Searching crystals that contain silicon for a target density

Which of these 12 crystals that contain silicon comes to a density of 3.399 g/cm³, within 0.070 g/cm³? Each is calculated in turn with Tersoff using LAMMPS 22 Jul 2025.

The mean atomic mass of each candidate is already known and listed below.

```
candidate  structure  mean atomic mass (u)
Si3Ge          P-4m2                    39
SiGe            Pmma                    50
Si3Ge2            Cm                    46
SiO2           P2_13                    20
SiGe9          I-4m2                    68
Si2Ge          P-3m1                    43
Si9Ge5            C2                    44
Si5Ge          P-3m1                    36
Si7Ge             R3                    34
SiO2             I-4                    20
Si2Ge          I-4m2                    43
Si7Ge           Pmm2                    34
```

For crystals that contain silicon, previous calculations show a trend: the mean atomic mass and the density mostly rise together. A higher mean atomic mass therefore suggests a higher density.

First comes Si3Ge2, whose density is 3.627 g/cm³. Since the value exceeds the target, Si2Ge (P-3m1) follows, with a lower mean atomic mass of 43 u. It yields 3.419 g/cm³. The search stops here, since this crystal meets the requirement. It took two runs.